A target band gap among crystals of space group I-4

To find which of 11 crystals of space group I-4 reaches a band gap of 1.92 eV within 0.10 eV, the candidates are calculated one by one with r2SCAN in VASP. Relaxed structures were taken from a prior step with PBEsol. The following table gives the known mean atomic mass of every candidate.

```
candidate   mean atomic mass (u)
Al4GaAs5                    55.2
Cu2SnPbTe4                 120.4
MgAl2GeN4                   25.9
Al2CdSe4                    68.9
AlInCu2S4                   49.6
HfGe2SnO8                   47.5
ZrHfTiGeO8                  43.2
LiZnPSe4                    59.9
SrCaScVO6                   32.0
Na2SbPN4                    31.8
Al2CuAgSe4                  67.7
```

For crystals of space group I-4, earlier results indicate that a higher mean atomic mass usually comes with a smaller band gap. The search uses this as a guide.

1. A first calculation for Al2CuAgSe4 yields 1.47 eV.
2. With the value too low, Al4GaAs5 follows, having a lower mean atomic mass of 55.2 u. It gives 1.81 eV.
3. According to a linear estimate from the last two results, the target lies at a mean atomic mass of about 51.2 u. Among those left, AlInCu2S4 is nearest (49.6 u) and gives 1.22 eV.
4. Contrary to expectation, the value for AlInCu2S4 moves away from the target. Clearly mean atomic mass is not the only factor, and the search continues. To bring the value up, the next candidate is SrCaScVO6, whose mean atomic mass is lower at 32.0 u. The result is 1.89 eV.

Since the result is close enough to the target of 1.92 eV, this is the crystal sought, found after four runs.